This search looks for the pressure at which the change in volume per atom of ScP (rock salt) equals -8.98 %, to within 0.40 %. All runs are done with PBEsol in Quantum ESPRESSO. The search is limited to the settings 4, 8, 12 and 16 GPa, since runs are possible there and nowhere else.

The search starts at 8 GPa. The result is -6.51 %. Too high so far. To learn the direction, a second run is made at 4 GPa, giving -3.51 %.

Drawing a straight line through the last two results puts the target near 11.3 GPa. The next run is at 12 GPa, the nearest setting available, and gives -9.14 %. That lies within the tolerance around the target of -8.98 %. The search stops here.